Setting the density of TiSiO4 (P2/c) by varying the pressure

To find out at which pressure the density of TiSiO4 (P2/c) equals 4.189 g/cm³ to within 0.010 g/cm³, a series of PBEsol calculations was run in VASP. Only the settings 0, 4, 8 and 16 GPa were available for the runs.

The search begins at 0 GPa, where the result is 3.900 g/cm³. Physics gives a clear hint here: pressure raises the density. With the value too low, the next setting to try was 8 GPa, and it produced 4.050 g/cm³. Drawing a straight line through the last two results, the target would be reached at about 15.4 GPa. The closest setting available is 16 GPa, and it gives 4.192 g/cm³. That is within the tolerance, so this run concluded the search.